Which pressure gives Sc2AlInN4 (Cm) the density we want?

At which pressure does the density of Sc2AlInN4 (Cm) reach 5.61 g/cm³, within 0.01 g/cm³? I answer this with PET-OMat-S calculations in UPET. Keep in mind that the calculations cover just 0, 2.5, 5 and 10 GPa. Values in between were not computed.

I start at 2.5 GPa and get 5.42 g/cm³. The current result is too low. I use the fact that pressure raises the density to choose the side, and run 10 GPa. The result is 5.61 g/cm³. That is within the tolerance, which ends the search.